I want to find which of 11 crystals of space group P4/mmm has a density of 7.80 g/cm³, within 0.04 g/cm³. I calculate the density one candidate at a time with MEAM in LAMMPS.

The mean atomic mass is already known for every candidate and is listed below.

```
candidate   mean atomic mass (u)
Al4CoNi3                    42.9
Fe9Co5Ni2                   57.2
CoNi                        58.8
CrFe2CoNi8                  57.7
MnFe3Co2                    56.7
FeNi                        57.3
Mn3Fe13                     55.7
MnFe6Co                     56.1
CoCu                        61.2
MnFe3Ni12                   57.9
Mn3Fe2Ni5                   57.0
```

For crystals of space group P4/mmm, earlier results suggest that the density is mostly higher when the mean atomic mass is higher. I pick the next candidate with this in mind.

For Al4CoNi3, the first candidate, I get 5.99 g/cm³.

That is too low, so I take a crystal with a higher mean atomic mass: Mn3Fe13, with 55.7 u. It gives 7.82 g/cm³.

The result is close enough to 7.80 g/cm³, which makes this the crystal I was after.